Which of these 12 crystals that contain selenium has a band gap of 2.343 eV, to within 0.090 eV? We work through them one at a time with r2SCAN+D3(BJ) in GPAW. Before these calculations, all structures had been relaxed with PBE+D3(BJ). We have the mean atomic mass for all candidates in hand. Here it is.

| candidate | structure | mean atomic mass (u) |
|---|---|---|
| SiSeS | Ima2 | 46 |
| Ga2TeSe | P6_3mc | 87 |
| GaInTeSe | P3m1 | 98 |
| BiSe3 | P4/mmm | 111 |
| ZnHg2Se3 | C2 | 117 |
| Mg3H4Se5 | P-3m1 | 39 |
| GeSn3Se8 | P2/m | 88 |
| Ga2TeSe | P-6m2 | 87 |
| AuSbSe2 | P4mm | 119 |
| GaIn5Se5S | P3m1 | 89 |
| As2Se3 | C2/m | 77 |
| In2Se3 | R-3m | 93 |

Earlier results for crystals that contain selenium show that those with a higher mean atomic mass mostly have a smaller band gap. We use this to guide the choice among the candidates. We start with BiSe3, which gives 0.000 eV. Below target, so we go to SiSeS, whose mean atomic mass is lower at 46 u. Result: 2.358 eV. That is close enough to 2.343 eV, and this crystal is the one we were after.